**Identifying a crystal with the target density among crystals that contain phosphorus**

To find a density of 3.9 g/cm³ within 0.1 g/cm³ among 10 crystals that contain phosphorus, candidates are calculated one at a time with PBE in VASP. The mean atomic mass of each candidate is already known:

```
candidate         mean atomic mass (u)
InPS4 (I-4)                      45.67
La2Be3P4 (P-6m2)                 47.64
BPO4 (P3_121)                    17.63
AlGa2B3P6 (Cm)                   32.06
Na4PI2N (P3m1)                   48.84
GaInSbP (P222_1)                 84.32
BaMg2AsP (P4mm)                  58.37
GaIn3As3P (R3m)                  83.74
Ga2SbP (Pmc2_1)                  73.05
Ga4AsP3 (P3m1)                   55.84
```

Earlier results for crystals that contain phosphorus show that those with a higher mean atomic mass mostly have a higher density, which guides the choice.

The search begins with Na4PI2N, with a density of 3.0 g/cm³. The value falls short of the target, so Ga2SbP, with a higher mean atomic mass of 73.05 u, comes next and gives 4.8 g/cm³. Linearly, the last two results point to a mean atomic mass of about 60.95 u. Among the remaining candidates, BaMg2AsP (58.37 u) is closest. It gives 3.3 g/cm³. The search stopped without a match. A mean atomic mass between 58.37 u and 73.05 u would be expected from the results and the guiding rule, but no candidate left to try falls in that range. The value closest to it was 3.3 g/cm³, obtained for BaMg2AsP.